Among 11 crystals that contain arsenic, we look for one with a shear modulus of 43 GPa, within 1 GPa. Each candidate is calculated in turn, using r2SCAN in the unnamed code. The volume per atom of each candidate is known from earlier calculations and is listed below.

```
candidate	structure	volume per atom (Å³)
Al2In2SbAs3	Pm	27.12
GaAlAs2	P3m1	22.83
AlGaInAs3	Cm	24.55
GaInAs2	P-4m2	25.53
CdSnAsP	Cc	26.89
NbAs	WC type	17.60
SnAs	rock salt	23.74
AsNO	I2_12_12_1	14.79
GaAlAs2	P-4m2	22.83
Al3In3SbAs3P2	P31m	25.63
Ga4In2As3P3	P1	23.20
```

Earlier results for crystals that contain arsenic show that those with a larger volume per atom mostly have a lower shear modulus. This guides the choice of the next candidate.

1. We calculate CdSnAsP first and obtain 29 GPa.
2. That is too low, so next we take a crystal with a smaller volume per atom: AlGaInAs3, whose volume per atom is 24.55 Å³. It gives 39 GPa.
3. A linear estimate based on the last two results suggests a volume per atom of about 23.61 Å³. We therefore calculate SnAs, whose volume per atom of 23.74 Å³ is the nearest remaining, and find 36 GPa.
4. This is a step in the wrong direction: SnAs departs from the target despite the rule of thumb. So the volume per atom does not decide everything, and we carry on. To bring the value up, we pick GaAlAs2 (P3m1), whose volume per atom of 22.83 Å³ is smaller. This yields 45 GPa.
5. Fitting a straight line to the last two results gives a volume per atom of about 23.03 Å³ for the target. The best match left is Ga4In2As3P3, with 23.20 Å³, and it gives 44 GPa.

Since the result lies within the tolerance, this is the crystal sought and no further candidates need checking.